The aim is to find, among 13 crystals of space group Immm, a crystal with a longitudinal speed of sound of 5.856 km/s, allowing 0.100 km/s. Calculations with MACE-MPA-0 in MACE are done for one candidate after another.

As a starting point, the following table gives the volume per atom of each candidate, taken from earlier calculations.

```json
[
  {"candidate": "Ni5Pd2", "volume per atom (Å³)": 12.29},
  {"candidate": "Fe3Pd", "volume per atom (Å³)": 12.98},
  {"candidate": "PdRh2", "volume per atom (Å³)": 14.52},
  {"candidate": "HfSi2SnO8", "volume per atom (Å³)": 10.21},
  {"candidate": "MnCo5NiPt", "volume per atom (Å³)": 11.87},
  {"candidate": "Ir3RuO8", "volume per atom (Å³)": 11.05},
  {"candidate": "Y3In2N5", "volume per atom (Å³)": 14.09},
  {"candidate": "Nb2NiSi2", "volume per atom (Å³)": 14.20},
  {"candidate": "Ir3WO8", "volume per atom (Å³)": 11.40},
  {"candidate": "CaS2", "volume per atom (Å³)": 23.73},
  {"candidate": "Y3SbP2", "volume per atom (Å³)": 25.10},
  {"candidate": "YScB4", "volume per atom (Å³)": 10.92},
  {"candidate": "Cu2Ru", "volume per atom (Å³)": 12.71}
]
```

For crystals of space group Immm, earlier results indicate that the longitudinal speed of sound is mostly lower where the volume per atom is larger. This relation helps in choosing which candidate to try.

We begin with Ir3RuO8, for which the calculation gives 6.037 km/s. This is too high, so a crystal with a larger volume per atom is chosen next: MnCo5NiPt, with a volume per atom of 11.87 Å³. It gives 5.464 km/s. As the value is too low, the next candidate should have a smaller volume per atom. For Ir3WO8, with 11.40 Å³, the calculation gives 5.815 km/s. That crystal meets the target within the tolerance, so the search concludes here, having taken three runs.